### Point defects in crystals that contain tin: selection by defect formation energy

Which of 17 point defects in crystals that contain tin has a defect formation energy of 11.9 eV, within 0.5 eV? To answer this, the defect formation energy is computed with MACE-MPA-0, using MACE 0.3.16, for one candidate at a time. For each candidate, the outward shift of the neighbours has already been calculated. These values are given in the table that follows.

\begin{tabular}{lrrr}
\hline
candidate & crystal structure & defect & mean outward shift of neighbours (Å) \\
\hline
AuSn & NiAs type & Sn vacancy, cell of 31 atoms & 0.040 \\
SnPb3Se4 & Pmn2\_1 & Pb-on-Se antisite (site 3 of 3), cell of 32 atoms & 0.052 \\
Si3Sn & P3m1 & Si vacancy (next to 4 Si), cell of 35 atoms & -0.597 \\
Ti2SnC & P6\_3/mmc & Ti-on-Sn antisite, cell of 32 atoms & -0.009 \\
CdSnO3 & C2/m & Sn-on-Cd antisite, cell of 30 atoms & -0.088 \\
HfTiSn2S8 & C2/m & Hf-on-Sn antisite, cell of 24 atoms & -0.036 \\
ZrHf2Si4SnO16 & Immm & Si vacancy (site 2 of 2), cell of 23 atoms & 0.297 \\
LiLaSnP2 & Pmmm & P vacancy, cell of 29 atoms & -0.485 \\
HfSnO4 & Cmmm & Sn vacancy, +1.6\% biaxial strain in the (100) plane, cell of 23 atoms & 0.225 \\
ZnSnN2 & P-6m2 & N vacancy (next to 3 Sn and 2 Zn), cell of 31 atoms & -0.073 \\
MgCdSn2O6 & R3 & Cd vacancy, cell of 39 atoms & 0.056 \\
Ge3Sn3N8 & P-6 & Ge vacancy, cell of 27 atoms & 0.537 \\
Cd2SnO4 & Imma & Cd vacancy (6-fold site), cell of 27 atoms & 0.082 \\
SiGe2Sn & R3m & Si vacancy, cell of 27 atoms & -0.522 \\
HfGe2SnO8 & I-4 & Sn-on-Ge antisite (site 1 of 2), cell of 24 atoms & 0.175 \\
Si2GeSnO8 & Cmmm & Si vacancy, cell of 23 atoms & 0.155 \\
Si3Ge4Sn & R3m & Ge vacancy (site 1 of 4), cell of 31 atoms & -0.606 \\
\hline
\end{tabular}

In earlier results for point defects in crystals that contain tin, those with a larger outward shift of the neighbours mostly had a higher defect formation energy. The search relies on this trend when choosing candidates. For the first candidate, the P vacancy in LiLaSnP2, the calculated defect formation energy is 0.6 eV. Since the result is below the target, a crystal with a larger outward shift of the neighbours is chosen next. This is the Si vacancy in ZrHf2Si4SnO16, whose outward shift of the neighbours is 0.297 Å, and its result is 12.1 eV. Since this result is within the tolerance of the target value, the search among the candidates is complete.